Goal: find the pressure at which Ba2SrTi3O9 (Cmmm) has a band gap of 1.755 eV, within 0.009 eV. We use PBE calculations in CP2K 2026.2. The data set covers 0, 5, 10 and 20 GPa and no other settings.

First run: at 0 GPa, 1.675 eV.

The first run used a setting at one end of the range. Its result was too low. Only settings on one side are left. The next run uses 5 GPa and gives 1.728 eV.

Still short of the target. We continue in the same direction to 10 GPa, which gives 1.774 eV.

There is no setting within the tolerance. The target, 1.755 eV, lies between the results for 5 GPa and 10 GPa. No other setting falls between these two. Of the two, 10 GPa is closer, with 1.774 eV. A linear estimate for the target is about 7.9 GPa.